For Mg3ZnO4 (C2/m), the biaxial strain in the (001) plane giving a density of 4.403 g/cm³, within 0.004 g/cm³, was sought. The runs used rigid-ion Morse in LAMMPS 22 Jul 2025. Runs were available for 0, +0.5, +1 and +1.5 %, and only for these.

The search began at 0 %, which gave 4.464 g/cm³. It is known that stretching a crystal usually lowers its density. With the value too high, +0.5 % was chosen next and gave 4.434 g/cm³. A straight line through the last two runs reached the target at about +1.02 %. The nearest available setting was +1 %, which gave 4.405 g/cm³. This lay close enough to 4.403 g/cm³, and the search was ended after three runs.